### Screening single layers for a target effective hole mass

Among 8 single layers, the aim is to find one with an effective hole mass of 4.10 mₑ, within 0.10 mₑ. The effective hole mass is calculated with r2SCAN in GPAW, one candidate at a time. The starting point is the band gap of each candidate, taken from earlier calculations. The table lists them.

```
candidate     band gap (eV)
HfSn3S8               1.192
W2Mo2Te4SeS3          1.205
Hf3TeSeS4             1.163
In4SeS3               2.173
W2TeS3                1.620
Ga8Se5S3              2.581
WMoTe2Se2             1.359
Mo4Te3Se4S            1.351
```

Among single layers, the band gap and the effective hole mass mostly rise together, according to earlier results. The search uses this relation.

The calculation begins with HfSn3S8 and yields 0.38 mₑ.

This result is too low. A crystal with a larger band gap is taken next. This is In4SeS3, with a band gap of 2.173 eV, and it gives 4.04 mₑ.

With this result the sought crystal is found. The search is complete.